For SiC (P3m1), the aim is to find the strain along [1-100] under uniaxial stress at which the volume per atom comes to 10.242 Å³, within 0.010 Å³, using PBEsol calculations in VASP. Only the settings -1.6, -0.8, 0, +0.8 and +1.6 % were available for the runs.

With +0.8 % as the first setting, the result is 10.410 Å³.
It is known that stretching a crystal usually gives it more volume. With the present value too high, the next run therefore uses -0.8 %, which yields 10.294 Å³.
A straight line through the last two runs reaches the target at about -1.52 %. The nearest available setting is -1.6 %, and it gives 10.238 Å³.
The tolerance is satisfied at this point, which concludes the search.

The complete set of runs, arranged in the order in which they were made, is given in the table that follows.

```
strain (%)  volume per atom (Å³)
0.8                       10.410
-0.8                      10.294
-1.6                      10.238
```